## Tuning the volume per atom of YSc5GaN7 (Cm) by biaxial strain in the (001) plane

At which biaxial strain in the (001) plane does the volume per atom of YSc5GaN7 (Cm) reach 11.576 Å³, within 0.020 Å³? Calculations with PBEsol in VASP answer this. We can run at 0, +0.8, +1.6 and +2.4 %. No other settings are possible.

First run: at 0 %, the value is 11.469 Å³. The value so far is too low. We know that stretching a crystal usually gives it more volume. This points to +1.6 % as the next setting. It gives 11.707 Å³. A linear estimate from the last two runs points to about +0.72 %. We run at +0.8 %, the closest setting available. The result is 11.588 Å³. This result meets the target. The search stops after three runs.